Among 10 crystals of space group R3, we look for a lattice parameter c of 13.59 Å, give or take 0.20 Å. The candidates are calculated one after another using PBE+D3(BJ) in the unnamed code. The candidates and their mean atomic mass, which is known in advance, are as follows.

| candidate | mean atomic mass (u) |
|---|---|
| ZnCdSn2O6 | 51.1 |
| SnSb2O6 | 50.9 |
| Ti2Br3Cl3 | 55.2 |
| Mg2SiSnO6 | 29.1 |
| Sc2Br3Cl3 | 54.5 |
| TiCrI6 | 107.7 |
| Sc2Br3F3 | 48.3 |
| Sc2I3Br3 | 88.8 |
| Pt3Se4S2 | 107.2 |
| Cr2SiGeTe6 | 97.0 |

Among crystals of space group R3, a higher mean atomic mass has mostly gone with a larger lattice parameter c in earlier results, which helps us decide what to try.

First up is Sc2Br3Cl3. Its lattice parameter c is 18.26 Å. Since the result is above the target, we pick a crystal with a lower mean atomic mass, namely Mg2SiSnO6 (29.1 u). It gives 13.64 Å. This crystal is the one we were looking for, and the search stops here.